Finding the right pressure for the lattice parameter a of CaHf2PbO6 (Amm2)

In this part we want to find the pressure at which the lattice parameter a of CaHf2PbO6 (Amm2) reaches 4.072 Å, within 0.003 Å. To answer this we ran calculations with r2SCAN in VASP. Our choice was restricted to the settings we could actually run, which were 0, 2.5, 5 and 10 GPa.

We started at 0 GPa and got 4.094 Å.

Our current value is too high. From physics we expect that pressure usually shortens the lattice parameters. Following that, we chose 2.5 GPa, and it gave 4.086 Å.

Drawing a straight line through the last two results puts the target near 6.9 GPa, so we ran the closest available setting, 5 GPa, and got 4.080 Å.

From a straight line through the last two runs we expect the target at about 8.3 GPa. The nearest setting is 10 GPa, giving 4.067 Å.

The target of 4.072 Å lies between the results for 5 GPa and 10 GPa, which are neighbouring settings, but neither result is within the tolerance. The closest one is 10 GPa with 4.067 Å. A straight line between the two results would reach the target at about 8.1 GPa.